Searching films that contain antimony for a target band gap

This search covers 12 films that contain antimony. The goal is a band gap of 0.924 eV within 0.060 eV, and candidates are calculated one after another using r2SCAN in the unnamed plane-wave code.

From earlier calculations, the mean nearest-neighbour distance of each candidate is already known:

| candidate | crystal structure | film | mean nearest-neighbour distance (Å) |
|---|---|---|---|
| PaSb2(100) | P4/nmm | 6.4 Å | 3.0450 |
| In5Sb2AsP2(11-20) | R3m | 8.7 Å | 2.6222 |
| Zr2Sb(100) | I4/mmm | 10.2 Å | 2.9236 |
| AlGaIn2Sb4(010) | Cm | 4.5 Å | 2.6635 |
| InPd6Sn2Sb3(100) | – | 8 Å, Sn at the surface | 2.6932 |
| BSbO4(110) | I4_1/amd | 8.9 Å | 1.5855 |
| In5Sb2P3(100) | Imm2 | 6.5 Å | 2.6009 |
| Al2Ga3Sb4As(100) | Imm2 | 6.4 Å | 2.5955 |
| Sc2Sb(101) | P4/nmm | 3.7 Å | 2.8528 |
| ThSb(001) | rock salt | 9.4 Å | 3.1032 |
| GaBSb2(11-20) | R3m | 4.0 Å | 2.3052 |
| Ni2SbAs(11-20) | P-6m2 | 3.8 Å | 2.3466 |

We rely on a trend seen earlier for films that contain antimony: where the mean nearest-neighbour distance is larger, the band gap is mostly smaller. This helps decide which candidate comes next. We start with Zr2Sb(100). It gives 0.000 eV. To bring the value up toward the target, we try a smaller mean nearest-neighbour distance. Ni2SbAs(11-20), at 2.3466 Å, gives 0.000 eV. The result falls short, so we pick BSbO4(110), with a smaller mean nearest-neighbour distance of 1.5855 Å. Its result is 2.183 eV. That is above the target, so the next candidate should have a larger mean nearest-neighbour distance: GaBSb2(11-20), whose mean nearest-neighbour distance is 2.3052 Å. It gives 1.126 eV. Based on the results so far and the rule used to guide the search, the crystal we want should have a mean nearest-neighbour distance between 2.3052 Å and 2.3466 Å. None of the remaining untried candidates falls in that range. The closest result was that of GaBSb2(11-20), at 1.126 eV.